The question here is which of 9 crystals that contain tin has a band gap of 1.78 eV, within 0.07 eV. We calculate the band gap one candidate at a time, with r2SCAN in the unnamed plane-wave code. We already have the mean atomic mass of all candidates. Here it is:

| candidate | structure | mean atomic mass (u) |
|---|---|---|
| SiSn2 | P6/mmm | 88.50 |
| SnSe2 | I4_1/amd | 92.22 |
| HfSnO4 | P-4m2 | 60.20 |
| NaSnCl3 | cubic perovskite | 49.61 |
| ZnSnSb2 | I-42d | 106.90 |
| MnSn3 | Fm-3m | 102.77 |
| Sn3O2 | P-3m1 | 77.63 |
| SnO2 | Pm | 50.24 |
| SnTe | rock salt | 123.16 |

For crystals that contain tin, earlier calculations suggest that as mean atomic mass rises, band gap tends to fall. The choice of the next candidate follows this trend. We start with MnSn3, which gives 0.00 eV. The result is below the target. Next is SnO2, whose mean atomic mass is lower at 50.24 u, and it comes out at 1.74 eV. This crystal meets the target within the tolerance. The search took two runs in total.